Using PW91 in PySCF 2.15.1, we search for the thickness of a film with (110) faces that gives CdTe (zinc blende) a minimum direct gap of 1.58 eV, within 0.02 eV. Before these calculations, the structures were relaxed with a different method, PBE. Calculations were possible only at 7, 9.3, 11.7 and 14 Å.

At 9.3 Å, the first calculation gives 1.48 eV. The value is below the target. With only one run we cannot tell which direction helps, so we try 7 Å as well, which gives 1.58 eV. That is close enough to the target of 1.58 eV, and the search stops after two runs.